### Share of Pt replaced by Au and the Young's modulus of TiPt8 (I4/mmm)

Calculations with EAM in LAMMPS 22 Jul 2025 show at which share of Pt replaced by Au the Young's modulus of TiPt8 (I4/mmm) comes to 92 GPa, within 2 GPa. The calculations can be done at 37.5, 50, 87.5 and 100 % only.

First, a run at 37.5 %. It gives 96 GPa.

The search started from an extreme setting. That run gave a value that was too high. All remaining settings therefore lie on one side. The next choice was 50 %, which gave 85 GPa. No setting meets the target of 92 GPa. It falls between the results for 37.5 % and 50 %, which are neighbours. Both miss the tolerance. 37.5 % comes closest, at 96 GPa. Linear interpolation places the target near 42 %.